### Tuning the biaxial strain in the (0001) plane to reach a chosen mean nearest-neighbour distance for NbN (WC type)

Using RPBE in SIESTA 5.4.2, we searched for the biaxial strain in the (0001) plane at which the mean nearest-neighbour distance of NbN (WC type) equalled 2.219 Å within 0.002 Å. Only -4.5, -3, -1.5 and 0 % were open to calculation, so the answer had to be chosen from among these values.

The search started with a run at 0 %, which gave 2.248 Å. Given a value that was too high, and given that stretching a crystal usually moves its atoms apart, the search moved to -3 %. The calculation returned 2.220 Å. This was within the tolerance of the target, and the search ended after two runs.